For RbYS2 (R-3m), which biaxial strain in the (0001) plane gives a band gap of 3.15 eV, within 0.01 eV? Each run is an HSE06@PBE calculation in GPAW 26.7.0. The atomic positions and cells were relaxed with PBEsol before this step. The calculations can be done at -3, -2, -1 and 0 % and at no other setting.

At -3 %, the first run gives 3.06 eV. The first run used a setting at one end of the range. Its result was too low. Only settings on one side remain. The next run uses -2 % and gives 3.15 eV. The result is close enough to the target 3.15 eV. No further run is needed.